## Search among elemental crystals for a chosen density of states near the Fermi level

The question here is which of 13 elemental crystals has a density of states near the Fermi level of 0.57 states/eV per atom, within 0.02 states/eV per atom. The density of states near the Fermi level was calculated with PBE+D3(BJ) in Quantum ESPRESSO, for one candidate at a time.

Below, the candidates are listed together with their mean nearest-neighbour distance from earlier calculations.

| candidate | structure | mean nearest-neighbour distance (Å) |
|---|---|---|
| S | Cmmm | 2.5410 |
| Al | hcp | 2.8027 |
| Sb | hcp | 3.2752 |
| K | bcc | 4.4747 |
| P | Cmce | 2.2283 |
| Te | Pm-3m | 3.1479 |
| As | Cmce | 2.4909 |
| Au | fcc | 2.8985 |
| Bi | Pm-3m | 3.2264 |
| Se | Pbam | 2.6155 |
| Sn | I4_1/amd | 3.0295 |
| Cu | fcc | 2.5153 |
| S | Pm-3m | 2.5456 |

For elemental crystals, earlier results indicate that the density of states near the Fermi level is mostly higher where the mean nearest-neighbour distance is larger. The choice of candidates follows this trend.

1. We started with K, which gives 0.73 states/eV per atom.
2. The value lies above the target. A crystal with a smaller mean nearest-neighbour distance is therefore next: Sb, whose mean nearest-neighbour distance is 3.2752 Å. It gives 0.67 states/eV per atom.
3. Too high a value calls for a smaller mean nearest-neighbour distance. The next candidate is Au, at 2.8985 Å, and it gives 0.28 states/eV per atom.
4. A straight line through the last two results puts the target at a mean nearest-neighbour distance of about 3.1786 Å. Of the candidates left, Te comes nearest (3.1479 Å), and it gives 0.56 states/eV per atom.

This crystal is the one we were looking for, and the search ends here.